This search asks which of 12 single layers has an electron affinity of 5.24 eV to within 0.10 eV. Candidates are calculated one by one with r2SCAN, using VASP 6.6.1. The table below lists the band gap of each candidate, taken from earlier calculations.

```
candidate   band gap (eV)
Tl2S                  1.7
SnAsSe                2.0
In2Ge2S5              0.8
SnPHO3                4.6
ZnCoBr4               1.6
ScFeCl6               1.6
MgI2                  4.3
Pt3Se4S2              1.6
HfPt2S6               1.8
AuI                   2.3
GeSnPBr               1.3
Ga8Te2Se5S            2.2
```

Earlier work on single layers shows that their electron affinities mostly fall as their band gaps grow, so the band gap of a candidate is a fair guide to its electron affinity. The first candidate is Ga8Te2Se5S, and its electron affinity comes out as 3.68 eV. Since the value is too low, we move to In2Ge2S5, which has a smaller band gap (0.8 eV). The result is 5.28 eV. The search ends here, since this crystal is the one sought.